Calculations with PBEsol in VASP 6.6.1 were used to find the share of Ni replaced by Mn at which the maximum atomic spin moment of TiNi2O4 (spinel) is 4.127 μB, within 0.020 μB. Only 0, 25, 50, 75 and 100 % can be run, and nothing in between.

The initial calculation at 0 % gives 1.497 μB. Too low at the extreme setting means the remaining settings are all on one side. The next run uses 50 % and returns 4.184 μB.

Since 0 % and 50 % bracket the target, I ran 25 % in between. Result: 4.133 μB. The target was 4.127 μB, and this result is within the tolerance, which ends the search. For exactly 4.127 μB, interpolation between the runs gives about 24.9 %.